Target: a Fermi velocity of 7.70 ×10⁵ m/s (tolerance 0.01 ×10⁵ m/s) for Ir (fcc), adjusted through the pressure. Method: PBEsol, FLEUR MaX-R8.1. Structural relaxation was carried out beforehand with PBE. Within this data set, the setting takes the values 0, 1.5, 3 and 4.5 GPa only.

Starting at 0 GPa, the calculation gives 7.57 ×10⁵ m/s. An end setting was used first and its value is too low. Only one side is left to search, and 1.5 GPa comes next, with 7.61 ×10⁵ m/s. A linear estimate based on the last two runs gives about 4.9 GPa. Of the available settings, 4.5 GPa is closest. It yields 7.70 ×10⁵ m/s. This value lies within the tolerance of the target, and the search stops here.